A prescribed shear modulus for Si (P6_3/mmc) and the share of Si replaced by C required to reach it

It is asked at which share of Si replaced by C the shear modulus of Si (P6_3/mmc) reaches 72.4 GPa, within 5.0 GPa. The question is answered by calculations with PBEsol in VASP 6.6.1. The settings open to calculation are restricted to 0, 25, 50, 75 and 100 %.

The search is begun at 75 %, where 261.4 GPa is obtained.

The value obtained is too high. To establish which way to go, a further run is carried out at 25 %, which yields 73.1 GPa.

This value lies within the tolerance of the target, so the search is concluded after two runs.